This search concerns Al2Ga2AsP3 (Pm). We want its volume per atom to come to 20.509 Å³, within 0.030 Å³, by choosing the pressure. Each setting is calculated with PET-MAD-S 1.6 in UPET 0.3.1. The runs are limited to 0, 0.5, 1, 1.5 and 2 GPa.

We start at 0 GPa. The result is 21.021 Å³. Our value is too high. It is known that pressure lowers the volume per atom. This points to 0.5 GPa as the next setting. With 0.5 GPa, the value is 20.886 Å³. Draw a straight line through the last two results. It meets the target near 1.90 GPa. The closest setting we can use is 2 GPa, which gives 20.506 Å³. The tolerance is met. The search took three runs in total.